### Bulk modulus as a selection criterion for crystals that contain oxygen

Among 14 crystals that contain oxygen, the one with a bulk modulus of 33.02 GPa, within 6.00 GPa, is sought. The bulk modulus is calculated with PBEsol+D3 in SIESTA 5.4.2 for one candidate at a time. Values of formation energy from earlier calculations are given for each candidate in the following table.

| candidate | formation energy (eV/atom) |
|---|---|
| KBiO3 (R-3) | −1.235 |
| ZnIn2SnO6 (R3) | −1.697 |
| NaClO3 (P2_1/m) | −0.942 |
| Mg3H4O5 (P-3m1) | −2.138 |
| Ca6Si2SO (C2/m) | −1.384 |
| MgSn3O4 (Amm2) | −1.618 |
| K2BiSbO6 (R3) | −1.442 |
| ZnO (zinc blende) | −1.553 |
| MgGaInO4 (R3m) | −2.164 |
| Ca6GeSnO2 (Fm-3m) | −1.822 |
| Mg2Zn3O5 (R3m) | −2.023 |
| AlGaIn2O6 (P-6m2) | −2.140 |
| LiInO2 (R-3m) | −1.922 |
| ZnO (rock salt) | −1.554 |

Among crystals that contain oxygen, earlier results show that the bulk modulus is mostly lower where the formation energy is higher. The candidates are chosen with this in mind. The calculation of Ca6GeSnO2 is carried out first and gives 64.57 GPa. A higher formation energy is sought in the next candidate because the last result lies above the target. This leads to ZnO (rock salt), with −1.554 eV/atom, which gives 205.42 GPa. The result for ZnO (rock salt) moved away from the target, contrary to the rule of thumb, which shows that the formation energy is not the only factor. The search is continued. A higher formation energy is sought in the next candidate because the last result lies above the target. This leads to NaClO3, with −0.942 eV/atom, which gives 36.00 GPa. The target is thereby met within the tolerance, and this crystal is taken as the one looked for.